We vary the pressure for Al2GaInSb4 (Pmm2). The goal is a lattice parameter a of 4.388 Å, within 0.005 Å. The calculations use PBEsol in VASP 6.6.1. The runs are limited to 0, 1, 2, 3 and 4 GPa.

We begin with 0 GPa. This gives 4.415 Å. So far the result is too high. Since pressure usually shortens the lattice parameters, we move to 1 GPa. The result is 4.387 Å.

This value is close enough to the target. No further runs are needed. The runs can be interpolated. Exactly 4.388 Å then corresponds to about 0.96 GPa.